### A chosen mean nearest-neighbour distance sought among crystals with the cubic perovskite structure

It was to be found which of 11 crystals with the cubic perovskite structure reaches a mean nearest-neighbour distance of 2.22 Å, within 0.03 Å. For this, the candidates were calculated one at a time with PBEsol, using VASP. The following table lists the mean atomic mass of each candidate, as already known:

| candidate | mean atomic mass (u) |
|---|---|
| RbHgF3 | 69 |
| KHgF3 | 59 |
| BaSnO3 | 61 |
| CsSnBr3 | 98 |
| SrSnSe3 | 89 |
| BaHfS3 | 82 |
| KNiF3 | 31 |
| LuCuO3 | 57 |
| CsHgF3 | 78 |
| SmNiO3 | 51 |
| TlBiO3 | 92 |

Earlier results for crystals with the cubic perovskite structure show that those with a higher mean atomic mass mostly have a larger mean nearest-neighbour distance, and this was used to guide the choice of candidates.

First, TlBiO3 was calculated, with a result of 2.30 Å.

The result exceeded the target, and SrSnSe3, whose mean atomic mass was 89 u, was chosen for its lower mean atomic mass. It gave 2.84 Å.

The rule of thumb did not hold for SrSnSe3: its result lies further from the target. So more than the mean atomic mass counts, and further candidates were calculated. To bring the result down, LuCuO3 was taken next, as its mean atomic mass of 57 u is lower. It gave 2.01 Å.

Too low, so the search moved to a higher mean atomic mass, choosing RbHgF3 at 69 u. It gave 2.46 Å.

A straight line through the last two results puts the target at a mean atomic mass of about 63 u. Of the candidates left, BaSnO3 comes nearest (61 u), and it gave 2.23 Å.

The tolerance is met, so this is the crystal that was being looked for.